**Tuning the density of ZrTiO4 (I-4m2) by varying the biaxial strain in the (001) plane**

The task is to find the biaxial strain in the (001) plane at which ZrTiO4 (I-4m2) has a density of 4.30 g/cm³, within 0.01 g/cm³. The calculations are carried out with r2SCAN in the unnamed plane-wave code. Calculations can only be run at the following settings: -1, 0, +1 and +2 %.

A first run at 0 % yields 4.37 g/cm³. Our value is too high. It is known that stretching a crystal usually lowers its density, so the search continues with +2 %. This gives 4.30 g/cm³. That is within the tolerance, so the search finishes after two runs.